# Finding the strain along [001] under uniaxial stress at which BaNaGaIn2P4 (P-42m) reaches a wanted mean nearest-neighbour distance

Here I determine the strain along [001] under uniaxial stress at which BaNaGaIn2P4 (P-42m) reaches a mean nearest-neighbour distance of 2.601 Å, within 0.001 Å, by calculation with PET-MAD-S 1.6 in UPET. The settings available to me are -4.5, -3, -1.5 and 0 %, and nothing in between.

At 0 % I obtain 2.611 Å. So far the value is too high. From physics, stretching a crystal usually moves its atoms apart. I therefore continue with −1.5 %, and the result is 2.605 Å. A straight line through the last two runs reaches the target at about −2.5 %. The nearest available setting is −3 %, which gives 2.600 Å. That is close enough to the target of 2.601 Å, and I stop.

Here is the full list of runs, kept in the order I ran them.

| strain (%) | mean nearest-neighbour distance (Å) |
|---|---|
| 0 | 2.611 |
| −1.5 | 2.605 |
| −3 | 2.600 |